### The ionisation energy of films with (110) faces that contain arsenic and the search for a target value

Among 14 films with (110) faces that contain arsenic, one with an ionisation energy of 5.858 eV, within 0.060 eV, is sought. Candidates are calculated one at a time with HSE06 in VASP. Before these calculations, all structures had been relaxed with PBEsol.

Earlier calculations give the band gap of each candidate, as listed below.

| candidate | crystal structure | film | band gap (eV) |
|---|---|---|---|
| Al2SbAs(110) | – | 8 Å, Sb at the surface | 1.153 |
| TiRhAs(110) | – | 8 Å, As at the surface | 0.611 |
| Be5Sn5Sb6As4(110) | – | 11 Å, As at the surface | 0.475 |
| MgGeAs2(110) | I-42d | 10.6 Å | 1.534 |
| In5Sb2As3(110) | – | 11 Å, Sb at the surface | 1.025 |
| In3SbAs2(110) | – | 13 Å, Sb at the surface | 0.974 |
| InAs(110) | zinc blende | 6.4 Å | 0.920 |
| Ti2Rh2AsP(110) | – | 8 Å, P at the surface | 0.559 |
| AlAs(110) | – | 8 Å, As at the surface | 1.813 |
| BAs(110) | – | 12 Å, As at the surface | 0.875 |
| Ga2SbAs(110) | – | 9 Å, As at the surface | 1.248 |
| Al2AsP(110) | – | 8 Å, P at the surface | 1.923 |
| ZnSnAs2(110) | I-42d | 6.2 Å | 0.468 |
| GaAs(110) | zinc blende | 6.0 Å | 0.795 |

Earlier results for films with (110) faces that contain arsenic link band gap and ionisation energy: where the band gap is larger, the ionisation energy is mostly higher. This rule guides the search.

The first calculation, for InAs(110), gives 5.267 eV. Too low, so the search moves to a larger band gap. MgGeAs2(110), at 1.534 eV, gives 5.644 eV. By a straight line through the last two results, the target lies at a band gap of roughly 1.883 eV. Next is Al2AsP(110) (1.923 eV), with a result of 6.015 eV. Linear estimate from the last two results: a band gap of about 1.758 eV. The closest remaining candidate is AlAs(110), at 1.813 eV, giving 5.856 eV. It is therefore the crystal that was sought, and no further candidates need checking.